Using PET-OMAD-S in UPET, we search for the strain along [11-20] under uniaxial stress at which the volume per atom of AlN (wurtzite) equals 10.610 Å³ within 0.007 Å³. The settings you can choose from are 0, +1, +2 and +3 %, and nothing in between can be run.

The calculation at 0 % comes out at 10.465 Å³. So far the value is too low. Since stretching a crystal usually gives it more volume, the next run uses +2 %, which gives 10.566 Å³. A linear estimate based on the last two runs points to about +2.9 %. We take the nearest available setting, +3 %, which gives 10.611 Å³. We are within the tolerance now, so the search stops here after three runs.